We search 11 films with (11-20) faces for a surface energy of 2.078 J/m², within 0.100 J/m². Each candidate is calculated in turn with PET-OMAD-S in UPET 0.3.1. For each candidate, the mean nearest-neighbour distance from earlier calculations is shown in the table.

```
candidate          crystal structure    film  mean nearest-neighbour distance (Å)
ScAlInN3(11-20)                 P3m1   6.3 Å                                2.016
GeSn2Pb3(11-20)                 P3m1   7.1 Å                                2.883
GaAlP2(11-20)                    R3m   7.7 Å                                2.330
MgHgTe2(11-20)                   R3m   6.9 Å                                2.755
WSiC2(11-20)                     R3m   6.2 Å                                1.878
Ti4CN3(11-20)                   R-3m   7.5 Å                                2.015
Ge2SnPb(11-20)                  P3m1   4.5 Å                                2.652
BaSrAlGa3(11-20)                P3m1   8.8 Å                                2.775
TiTaAl2Ru4(11-20)               R-3m  10.7 Å                                2.576
AlCu(11-20)                  WC type  13.8 Å                                2.494
WN(11-20)                    WC type  10.0 Å                                2.128
```

The choice is guided by earlier results for films with (11-20) faces. In these, the surface energy is mostly lower where the mean nearest-neighbour distance is larger. A first calculation on Ge2SnPb(11-20) gives 0.608 J/m². The result falls short of the target. We move to WN(11-20), with a smaller mean nearest-neighbour distance of 2.128 Å, and get 1.894 J/m². A linear estimate from the last two results gives a mean nearest-neighbour distance of about 2.053 Å. The closest remaining candidate is ScAlInN3(11-20) (2.016 Å), which gives 2.066 J/m². This meets the target of 2.078 J/m². The search ends here.